At which biaxial strain in the (001) plane does the density of SnO2 (rutile) come to 6.48 g/cm³, within 0.02 g/cm³? We answer this with calculations using PBE in VASP. Calculations were possible only at -1, 0, +1 and +2 %.

Starting with +2 %, we get 6.43 g/cm³. The value so far is too low. Since stretching a crystal usually lowers its density, the next setting should lie on the side that corrects this, so we try +1 %, which gives 6.52 g/cm³. The settings +1 % and +2 % are neighbours, and the target of 6.48 g/cm³ lies between their results, yet neither result falls within the tolerance. The closer of the two is +1 %, with 6.52 g/cm³. A straight line between the two results reaches 6.48 g/cm³ at about +1.4 %.